Calculations with PBEsol in VASP are used to determine the pressure at which the lattice parameter b of Ni3Sn4 (C2/m) comes to 3.865 Å, within a tolerance of 0.008 Å. The settings available for the runs are limited to 0, 5, 10, 15 and 20 GPa.

A first calculation at 0 GPa returns 4.034 Å. The result up to this point is too high. It is known that pressure usually shortens the lattice parameters, so the setting has to be shifted accordingly, and with 5 GPa the calculation gives 3.982 Å.

A linear estimate from the last two runs places the target at roughly 16.3 GPa, so the next run is at the nearest available setting, 15 GPa. It gives 3.899 Å. Drawing a straight line through the two latest results, we expect the target near 19.1 GPa. We therefore run at 20 GPa, the closest setting available, and obtain 3.866 Å. Since this is within the tolerance, no further runs are needed, and the search ends after four runs.